Which of these 9 crystals of three elements has a minimum direct gap of 1.06 eV, within 0.07 eV? We find out by calculating minimum direct gap for one candidate after another with PBEsol+D3 in SIESTA 5.4.2. For the structures, we started from ones relaxed with PBE+D3(BJ). What we do know up front is the mean atomic mass of every candidate:

\begin{tabular}{lrr}
\hline
candidate & structure & mean atomic mass (u) \\
\hline
Sn3Se2S4 & P-1 & 71 \\
MgIn2Se4 & R-3m & 81 \\
GaIn3Se4 & P3m1 & 91 \\
BiSbS3 & C2/m & 85 \\
GaIn3Te4 & P3m1 & 116 \\
In2SeS & P-3m1 & 85 \\
ZnGa2S4 & I-42m & 48 \\
ZnGa2S4 & spinel & 48 \\
ZnGa2S4 & I-4 & 48 \\
\hline
\end{tabular}

Here's a helpful pattern: among crystals of three elements, the mean atomic mass and the minimum direct gap tend to move in opposite directions. A higher mean atomic mass mostly means a smaller minimum direct gap.

We begin with ZnGa2S4 (spinel) and get a minimum direct gap of 1.50 eV. Too high. Next is MgIn2Se4, whose mean atomic mass is higher at 81 u, and it gives 0.29 eV. Too low. Next is Sn3Se2S4, whose mean atomic mass is lower at 71 u, and it gives 1.02 eV. So the search stops here: this crystal is the one, found after three runs.